Using SevenNet-0 in SevenNet 0.13.0, we look for the strain along [010] under uniaxial stress at which TaNbO4 (Pmmm) has a uniaxial stress of −8.63 GPa, give or take 0.90 GPa. Runs are limited to -2.4, -1.2, +1.2 and +2.4 %, and no other setting can be chosen.

Our first setting is +2.4 %. The result is 9.30 GPa. The current value is too high. Since more stretching needs more tensile stress, the next setting has to lie on the side that corrects this, which is −1.2 %. It gives −4.51 GPa.

Fitting a straight line to the last two runs places the target at about −2.3 %. We take −2.4 %, the nearest available setting, which yields −8.48 GPa. That is close enough to −8.63 GPa to fall within the tolerance, and the search stops after three runs.